Finding the biaxial strain in the (10-10) plane that gives Si3N4 (P6_3/m) the wanted minimum direct gap

We're searching for the biaxial strain in the (10-10) plane that gives Si3N4 (P6_3/m) a minimum direct gap of 4.458 eV, plus or minus 0.020 eV, by running RPBE in SIESTA 5.4.2 at several settings. The set of possible runs is limited to -2.4, -1.6, -0.8 and 0 %.

At -2.4 %, the first calculation comes out at 4.671 eV. So the opening run was at the edge of the range, and it gave too high a value. There is no room to go further out, which means every remaining candidate is on one side. We take -1.6 % next and get 4.563 eV. A straight line through the last two results hits the target at roughly -0.82 %. The nearest setting to that is -0.8 %, which gives 4.451 eV. That meets the target of 4.458 eV within the tolerance. The search took three runs in total.